This section follows a search for the strain along [110] under uniaxial stress that brings the volume per atom of Bi2TeO2 (I4/mmm) to 19.902 Å³, with a tolerance of 0.008 Å³, based on PBEsol runs in VASP 6.6.1. Runs are available at -0.5, 0, +0.5 and +1 % and at no other settings, which means the setting in question can only be one of these.

A first calculation at 0 % yields 19.878 Å³.

It is known that stretching a crystal usually gives it more volume. With the current value too low, this pointed the search toward +1 %, and the run there gave 19.962 Å³.

A straight line through the last two runs reaches the target at about +0.29 %, so the nearest available setting, +0.5 %, is taken next and gives 19.919 Å³.

Here the search stops short of success: the target 19.902 Å³ lies between the results for 0 % and +0.5 %, with no setting in between, and neither result is within the tolerance. The closer one is +0.5 %, at 19.919 Å³, and linear interpolation suggests about +0.29 %.